A search among crystals that contain tin for a chosen effective hole mass

Among 8 crystals that contain tin, we look for an effective hole mass of 1.2 mₑ, within 0.1 mₑ. Calculations with rev-vdW-DF2 in CP2K test the candidates one after another. All structures come from an earlier relaxation with PBEsol.

From earlier calculations, we already have the band gap for each candidate:

| candidate | band gap (eV) |
|---|---|
| Sn4P4I3Br (Cm) | 0.3 |
| Si2SnO6 (C2) | 3.5 |
| Ge4SnTe5 (Cm) | 0.3 |
| Si4SnC5 (P3m1) | 0.9 |
| Mg2Sn2SeS3 (Pm) | 0.5 |
| Si5Ge6Sn (Cm) | 0.3 |
| HfSnS4 (Imma) | 0.3 |
| Li2CdSnS4 (Pmn2_1) | 2.0 |

For crystals that contain tin, earlier results help. When the band gap is larger, the effective hole mass is mostly larger as well. The choice follows this trend.

1. The first candidate is Si2SnO6. Its effective hole mass comes out at 2.9 mₑ.
2. That is too high. So a crystal with a smaller band gap comes next: Si4SnC5, whose band gap is 0.9 eV. It gives 0.6 mₑ.
3. Too low. We move to a larger band gap and pick Li2CdSnS4 (2.0 eV). The result is 0.8 mₑ.

The search ends here without a match. From the results so far and the rule behind the search, the wanted crystal should have a band gap between 2.0 eV and 3.5 eV. None of the untried candidates falls in that range. The closest result came from Li2CdSnS4, at 0.8 mₑ.